Tuning the density of LaS (rock salt) by biaxial strain in the (001) plane

Target: density of 5.315 g/cm³ for LaS (rock salt), within 0.010 g/cm³. Setting to vary: biaxial strain in the (001) plane. Calculations with PBE in SIESTA. We can compute at -1, 0, +1 and +2 % and at no other settings.

Run 1, at 0 %, gives 5.509 g/cm³. Value too high at this point. Stretching a crystal usually lowers its density, so we try +2 % next. The run gives 5.321 g/cm³. The result is within the tolerance. The search is finished after two runs.